How the isotropic strain was adjusted to set the volume per atom of Y (hcp)

We searched for the isotropic strain at which Y (hcp) had a volume per atom of 36.04 Å³, allowing a deviation of 0.20 Å³. All runs used PBE in the unnamed plane-wave code. We restricted ourselves to -3, -2.5, -2, -1.5, -1, -0.5, 0, +0.5, +1, +1.5, +2, +2.5 and +3 %, because no calculations could be carried out at any other setting.

We began with a run at -0.5 %, which gave 32.45 Å³. At this point the value was too low. We knew that a stretched lattice has more volume per atom, so we chose 0 % as the next setting, on the side that this pointed to. It gave 32.94 Å³. We drew a straight line through the last two results. It crossed the target at about +3.16 %, so we ran the nearest available setting, +3 %, and got 36.00 Å³. That result fell within the tolerance of the target, and we ended the search after three runs.